The question in this section is which of 9 crystals that contain oxygen has a minimum direct gap of 4.71 eV, to within 0.10 eV. The minimum direct gap was calculated one candidate at a time with rev-vdW-DF2 in Quantum ESPRESSO. The crystal structures had already been relaxed with PBE before these calculations were done. The table below gives the mean atomic mass of every candidate, which was known beforehand.

<table>
<tr><th>candidate</th><th>structure</th><th>mean atomic mass (u)</th></tr>
<tr><td>ScTa2GaO8</td><td>Imm2</td><td>50.4</td></tr>
<tr><td>ZrHfO4</td><td>P-4m2</td><td>55.6</td></tr>
<tr><td>AlGaCu2O4</td><td>P-3m1</td><td>36.0</td></tr>
<tr><td>Zn5CdO6</td><td>P3m1</td><td>44.6</td></tr>
<tr><td>HfO2</td><td>P4_2/nmc</td><td>70.2</td></tr>
<tr><td>La2LuYO6</td><td>Pm</td><td>63.8</td></tr>
<tr><td>ScTaO4</td><td>P2_1</td><td>48.3</td></tr>
<tr><td>LuYO3</td><td>P3m1</td><td>62.4</td></tr>
<tr><td>ZrHfO4</td><td>Cmmm</td><td>55.6</td></tr>
</table>

Earlier results for crystals that contain oxygen show that those with a higher mean atomic mass mostly have a larger minimum direct gap, and this was used to guide the choice of candidates.

1. First, ZrHfO4 (P-4m2) was calculated, and the result is 4.35 eV.
2. Since the result is too low, I moved to LuYO3, whose mean atomic mass is higher at 62.4 u, and this gives 4.28 eV.
3. For LuYO3 the value went the wrong way, which shows that the mean atomic mass does not decide everything. The search carries on from here. Since the result is too low, I moved to La2LuYO6, whose mean atomic mass is higher at 63.8 u, and this gives 4.27 eV.
4. La2LuYO6 gives a result further from the target, which goes against the rule of thumb and shows that the mean atomic mass is not all that counts. The search continues below. Since the result is too low, I moved to HfO2, whose mean atomic mass is higher at 70.2 u, and this gives 4.77 eV.

This is close enough to 4.71 eV to meet the tolerance, so this crystal is the one that was wanted.